## Identifying a crystal with the required formation energy among crystals of space group C2/m

Among 10 crystals of space group C2/m, which one has a formation energy of -0.2563 eV/atom, to within 0.0500 eV/atom? Candidates are calculated one after the other with PET-OMat-S in UPET 0.3.1.

Values of the mean nearest-neighbour distance from earlier calculations are available for each candidate and are shown in the table below.

| candidate | mean nearest-neighbour distance (Å) |
|---|---|
| TaCu | 2.5134 |
| VReSi4 | 2.5453 |
| Ni2AgAu | 2.6799 |
| Nb4AlN5 | 2.1017 |
| GeSn4PbTe6 | 3.1285 |
| CaHfMn4Si4 | 2.4509 |
| Zr3Hf2N5 | 2.2496 |
| Mn2Al6Cu3Re | 2.5808 |
| GePbI4 | 3.1635 |
| HfW2Si6 | 2.6380 |

Earlier results for crystals of space group C2/m show that those with a larger mean nearest-neighbour distance mostly have a higher formation energy. This relation is used to guide the choice of candidates. The first candidate is CaHfMn4Si4, whose formation energy comes out as -0.5002 eV/atom. As the result is too low, a candidate with a larger mean nearest-neighbour distance is taken next. For Mn2Al6Cu3Re (2.5808 Å), the calculation gives -0.2221 eV/atom. This crystal meets the criterion, and no further candidates need to be examined.